Goal: a density of 4.78 g/cm³ for Sn4TeS7 (P3m1), within 0.01 g/cm³, by varying the biaxial strain in the (0001) plane. All runs use PBE+D3(BJ) in VASP 6.6.1. Calculations can be run at -1.5, 0, +1.5 and +3 % and at no other settings.

At -1.5 %, the first calculation gives 4.96 g/cm³. The current value is too high. Since stretching a crystal usually lowers its density, the next run uses 0 %, which gives 4.86 g/cm³. A straight line through the last two runs reaches the target at about +1.2 %. The nearest available setting, +1.5 %, gives 4.78 g/cm³. That is close enough to 4.78 g/cm³, and no further runs are made.